For FeRuSb2O6 (C2/m), the pressure giving a mean nearest-neighbour distance of 1.9461 Å within 0.0040 Å is sought through PBE calculations in VASP. Within this study, simulations are restricted to 0, 5, 10 and 20 GPa.

At 5 GPa, the initial calculation yields 1.9857 Å. Because pressure usually brings the atoms closer together, a result that is too high points to 10 GPa as the next setting. This run gives 1.9477 Å. This lies within the tolerance of the target, so the search ends after two runs.